The task is to find the uniaxial strain along x at which CdI2 (CdI2 type) has a pressure of 0.41 GPa, to within 0.06 GPa. The calculations use PBEsol in the unnamed code. For this question, results exist at -3, -2.5, -1.5, -1, -0.5, +0.5, +1.5, +2 and +3 % only.

We begin at +1.5 %, where the calculation gives -0.40 GPa. The value so far is too low. Since stretching a crystal lowers the pressure in it, the next setting to try is +0.5 %, which gives -0.14 GPa. The last two results, joined by a straight line, reach the target at about -1.62 %. Taking the nearest available setting, -1.5 %, gives 0.43 GPa. This is close enough to 0.41 GPa to stop, after three runs in total.